**Setting the biaxial strain in the (0001) plane for a given Fermi velocity of AlAg (WC type)**

Sought is the biaxial strain in the (0001) plane at which AlAg (WC type) has a Fermi velocity of 9.682 ×10⁵ m/s (within 0.007 ×10⁵ m/s). Calculations with LDA+SOC in Elk are used for this. Prior to these calculations, the structures were relaxed with PBEsol. Only the settings 0, +0.8, +1.6 and +2.4 % can be used for the runs.

A first run at 0 % gives 9.541 ×10⁵ m/s. Too low a value was returned by the first run, made at an extreme setting. This left settings on a single side, of which +0.8 % was taken next. It gave 9.600 ×10⁵ m/s. Linear estimation from the last two runs points to about +1.91 %, so +1.6 % is used as the nearest setting. This yields 9.663 ×10⁵ m/s. The direction was right, but the step was too short. A run further on, at +2.4 %, gives 9.681 ×10⁵ m/s. This result is accepted, as it falls within the tolerance of the target. The search required four runs.